The electron affinity across films with (010) faces and how to hit a target

Using Quantum ESPRESSO with PBEsol, we calculate the electron affinity of 13 films with (010) faces one at a time until one comes within 0.10 eV of 3.51 eV. From earlier calculations, we have the following values of band gap for the candidates.

```
candidate,crystal structure,film,band gap (eV)
SiGe3(010),Imm2,"19.6 Å, H-capped",0.21
YTaO4(010),P2_1/c,7.4 Å,3.53
ZrTiS4(010),P2_1/m,5.5 Å,0.50
Ga2AsN(010),Cm,5.3 Å,1.17
Si3Ge(010),Cc,"6.7 Å, H-capped",0.54
Mg2Zn2Te3S(010),Cm,4.3 Å,2.75
KHS(010),P2_1/m,4.9 Å,3.19
TaAlO4(010),Pbcn,16.9 Å,3.28
NaHO(010),P2_1/m,8.4 Å,2.73
MgZn3O4(010),Cm,6.5 Å,1.82
Si2Ge2Cl(010),–,"13 Å, H-capped, Cl at the surface",0.25
Cu2SnS3(010),Cc,11.4 Å,0.00
Pb2TeS(010),C2/m,11.0 Å,0.16
```

The choice is guided by earlier results for films with (010) faces: those whose band gap is larger mostly have an electron affinity that is smaller.

The search opens with Pb2TeS(010), and its electron affinity is 4.34 eV.

With the result above the target, we try Ga2AsN(010), whose band gap of 1.17 eV is larger. Its result is 4.20 eV.

Too high, so a larger band gap is called for. The next choice is MgZn3O4(010), at 1.82 eV, and it yields 4.13 eV.

Since the result is above the target, the next candidate should have a larger band gap. We pick NaHO(010) (2.73 eV), which gives 1.51 eV.

Where does this leave the search? Judging by the results and the rule used to choose candidates, the wanted band gap lies between 1.82 eV and 2.73 eV. None of the remaining candidates sits in that window, so the search ends after four runs. The best we found was 4.13 eV for MgZn3O4(010).